The search asks which of 10 single layers has an electron affinity of 4.265 eV, within 0.060 eV. The electron affinity is calculated with PBE in Quantum ESPRESSO 7.5, one candidate at a time. The geometries come from an earlier relaxation with PBEsol and were kept as they were for the present calculations. Values of the band gap for all candidates, taken from earlier calculations, appear in the following table.

```
candidate,band gap (eV)
SnI2,2.0
MoTeSe,1.2
BiSb3Te6,0.8
HgSbSe2S,0.8
BiSb3Se6,0.6
GeI2,2.1
InTe,1.7
PbI2,2.5
RbI,4.0
Sn2SeS,1.0
```

Since earlier results for single layers show that those with a larger band gap mostly have a smaller electron affinity, the band gap served as a guide in choosing the next candidate.

For SnI2, the first crystal tried, the result is 3.744 eV. The value falls short, so MoTeSe is calculated next, as its band gap of 1.2 eV is smaller. This gives 3.749 eV. Being below the target, this calls for a smaller band gap. The next candidate is therefore BiSb3Te6, whose band gap of 0.8 eV leads to 4.238 eV. With this the search ended, since this crystal meets the target of 4.265 eV, after three runs in total.